## Search over pressure for the lattice parameter a of SnSiO4 (F-43m)

The aim was a lattice parameter a of 8.1052 Å for SnSiO4 (F-43m), with a tolerance of 0.0020 Å, reached by varying the pressure. All runs were done in GPAW at the PBEsol level. Runs were available for 0, 0.5, 1, 1.5 and 2 GPa, and only for these.

The search began at 0 GPa, which gave 8.1412 Å. The result up to this point was too high, and pressure usually shortens the lattice parameters. The search accordingly moved to 0.5 GPa, where the value was 8.1289 Å.

A straight line through the last two runs reached the target at about 1.46 GPa. The nearest available setting was 1.5 GPa, which gave 8.1053 Å. This was within the tolerance, and the search ended after three runs.